Goal: find the share of Re replaced by Os at which Re (hcp) has a lattice parameter c of 4.3070 Å (±0.0030 Å). All runs used SG4 in VASP 6.6.1. Runs are only available at 0, 12.5, 50, 87.5 and 100 %.

At 50 % the result is 4.3470 Å. Too high. With one point the direction is unclear, so a second run at 87.5 % gives 4.3129 Å. Correct direction, too small a step. Next run at 100 %: 4.3058 Å. That is within the tolerance, so the search stops here. Between the runs, exactly 4.3070 Å corresponds to about 97.9 % by interpolation.